Adjusting the biaxial strain in the (0001) plane to reach a required strain normal to the plane of BAs (wurtzite)

For BAs (wurtzite), the biaxial strain in the (0001) plane is sought at which the strain normal to the plane comes to 0.301 % (within 0.030 %). Calculations with r2SCAN in GPAW were used for this. Only a fixed set of settings can be used for the runs, namely -2.4, -1.2, +1.2 and +2.4 %.

At +2.4 %, a value of −0.250 % is obtained. The value so far is too low. Since a crystal that is stretched in a plane usually gets thinner across it, the next run uses −1.2 %, which gives 0.150 %.

A straight line through the last two runs reaches the target at about −2.6 %. The nearest available setting is −2.4 %, which gives 0.318 %. The target of 0.301 % is thus met within tolerance, and the search stops here.